The question is at which biaxial strain in the (0001) plane the mean nearest-neighbour distance of GaInO3 (R32) reaches 2.0971 Å, within 0.0020 Å. I approached it with RPBE calculations in SIESTA. Calculations can only be run at the following settings: -2.4, -1.2, 0, +1.2 and +2.4 %.

At 0 %, the calculation gives 2.0853 Å. Because stretching a crystal usually moves its atoms apart, and the current value is too low, the appropriate next step is +2.4 %. The run there gives 2.1096 Å. Linearly, the target would be reached at about +1.2 %. The nearest setting available is +1.2 %, and it yields 2.0972 Å. With the result inside the tolerance, the search stops at this point.